# Setting the volume per atom of ZrGeTe4 (Cmc2_1) by varying the strain along [001] under uniaxial stress

Our question concerns ZrGeTe4 (Cmc2_1): which strain along [001] under uniaxial stress yields a volume per atom of 29.66 Å³ within 0.02 Å³? We proceed by running r2SCAN+D3(BJ) calculations in VASP 6.6.1. Calculations are available only at -3.6, -2.4, -1.2 and 0 %, so the answer has to be one of these settings.

A first calculation at 0 % yields 29.82 Å³. -1.2 % is the next choice: the value is too high, and stretching a crystal usually gives it more volume. It yields 29.66 Å³. This is within the tolerance, so the search ends here.